The lattice parameter c of Nb4CN3 (Pmm2) was to be brought to 5.1369 Å, within 0.0030 Å, by choice of the pressure. The runs used PET-OMat-S in UPET. Only the settings 0, 3, 6, 9 and 12 GPa were available for the runs.

The search began at 12 GPa, which gave 5.1220 Å. The next setting, 6 GPa, was chosen on the side indicated by the fact that pressure usually shortens the lattice parameters, as the value so far was too low. It gave 5.1552 Å. A linear estimate from the last two runs put the target at about 9.3 GPa. The run was made at 9 GPa, the nearest available, and gave 5.1382 Å. That met the target of 5.1369 Å within the tolerance, so the search stopped.